Biaxial strain in the (0001) plane needed for a given volume per atom of GeTe (R3m)

The question is at which biaxial strain in the (0001) plane the volume per atom of GeTe (R3m) reaches 27.49 Å³, within 0.05 Å³. Calculations with r2SCAN in VASP answer it. Runs are available only at -2, -1, 0, +1 and +2 %.

Run one is at 0 % and gives 27.91 Å³.
So far the result is too high. Because stretching a crystal usually gives it more volume, the search moved to -2 %. That run gave 27.51 Å³.
The search finished after two runs. The last result is within the tolerance.